### Matching a desired band gap within a set of crystals of space group P2/m that contain oxygen

We wish to identify which of 10 crystals of space group P2/m that contain oxygen comes within 0.100 eV of a band gap of 3.837 eV. Each candidate is calculated separately in GPAW with HSE06@PBE. All structures had been relaxed beforehand, using PBE. The following table lists the known mean atomic mass of each crystal.

| candidate | mean atomic mass (u) |
|---|---|
| BaSrBi4O12 | 69.60 |
| Si3SnO8 | 27.58 |
| SiGe2SnO8 | 35.00 |
| Mg5ZnO6 | 23.57 |
| HfZn4SnO8 | 49.05 |
| ZrSi2GeO8 | 29.00 |
| BaSrZrHfO6 | 59.07 |
| Ca4SnPbO8 | 43.87 |
| Mg5HgO6 | 34.84 |
| Ba4SnPbO8 | 71.66 |

Earlier results for crystals of space group P2/m that contain oxygen show that those with a higher mean atomic mass mostly have a smaller band gap. We use this trend to guide our choice. The first candidate is HfZn4SnO8, with a calculated band gap of 3.174 eV. Since the value is too low, the next candidate should have a lower mean atomic mass. We take SiGe2SnO8 (35.00 u) and find 3.206 eV. The result lies below the target. We therefore turn to Si3SnO8, which has a lower mean atomic mass of 27.58 u, and obtain 4.647 eV. From a straight line through the last two results we estimate a mean atomic mass of about 31.75 u. The best match among the remaining crystals is ZrSi2GeO8 (29.00 u), for which we find 3.443 eV. In summary, the search closes without a result. The results so far and the guiding rule point to a mean atomic mass between 27.58 u and 29.00 u, but no untried candidate lies in that range. Across four runs, the closest value was 3.443 eV, obtained for ZrSi2GeO8.